### Setting pressure to reach a given volume per atom in TiGeO4 (Cmmm)

Task: find the pressure at which the volume per atom of TiGeO4 (Cmmm) reaches 9.96 Å³, within 0.02 Å³. Calculations with CHGNet 0.3.0 in the chgnet package. Runs are available only at 0, 2.5, 5 and 7.5 GPa.

Start at 2.5 GPa. Result: 10.08 Å³. 7.5 GPa was chosen next because pressure lowers the volume per atom and the value so far is too high. It gives 9.86 Å³. A line through the last two results gives about 5.2 GPa. Nearest setting is 5 GPa, result 9.97 Å³. 5 GPa gives 9.97 Å³, which meets the target of 9.96 Å³. Three runs in total.